The goal is the biaxial strain in the (11-20) plane that brings the strain normal to the plane of LaCuO2 (R-3m) to −2.410 %, within 0.300 %. We calculate with HSE06 in the unnamed plane-wave code. For this question, the data set offers runs at -3, -1.5, +1.5 and +3 % and nowhere else.

We start at +1.5 % and obtain −1.230 %.

The current value is too high, and a crystal that is stretched in a plane usually gets thinner across it. The search therefore continues with +3 %, where it finds −2.355 %.

With this result inside the tolerance, the search is complete.